## Finding the pressure at which CoPtO2 (R-3m) reaches a wanted density

Problem: at which pressure does the density of CoPtO2 (R-3m) reach 11.917 g/cm³, within 0.010 g/cm³? I answer this with PET-MAD-S 1.6 calculations in UPET. Runs are only possible at 0, 1.5, 3, 4.5 and 6 GPa.

The first run, at 0 GPa, gives 11.647 g/cm³. 3 GPa is the next setting I try, because the value is too low and pressure raises the density. It yields 11.788 g/cm³. The straight line through the last two runs crosses the target at about 5.7 GPa. I therefore calculate at 6 GPa, the nearest setting, which yields 11.921 g/cm³. This satisfies the tolerance, so no further run is needed.

The following table gathers the runs in sequence, from the first to the last.

```
pressure (GPa)  density (g/cm³)
0                        11.647
3                        11.788
6                        11.921
```